# Adjustment of pressure to set the density of Ti3Sn (P6_3/mmc)

Target: a density of 6.274 g/cm³ for Ti3Sn (P6_3/mmc), to within 0.030 g/cm³. Variable: pressure. Calculations: PET-OMAD-S, UPET. Calculations are available only at 0, 3, 6, 9 and 12 GPa.

Starting at 6 GPa, the value obtained is 6.603 g/cm³. The result is too high. The next setting, 3 GPa, was taken on the side indicated by the fact that pressure raises the density. It gave 6.462 g/cm³. By a linear estimate from the two latest runs, the target lies at about −1.0 GPa. The run is made at 0 GPa, the nearest possible setting, and gives 6.279 g/cm³. This meets the target within the tolerance. No further runs were made.

Complete list of runs, in order of execution:

```
pressure (GPa),density (g/cm³)
6,6.603
3,6.462
0,6.279
```